# Which thickness of a film with (11-20) faces gives HfTaC2 (R-3m) the work function we want?

For HfTaC2 (R-3m), which thickness of a film with (11-20) faces gives a work function of 3.70 eV, within 0.01 eV? I find out by running r2SCAN calculations in GPAW. I can only run the calculations at 4.8, 6.4, 8 and 9.6 Å, so the answer must be picked from these settings.

Starting at 9.6 Å, I obtain 3.62 eV. Too low on the first run, at a setting that cannot be pushed further: so the remaining candidates all lie on one side. The next run uses 6.4 Å and gives 3.70 eV. Close enough: the search finishes here, after two runs in total.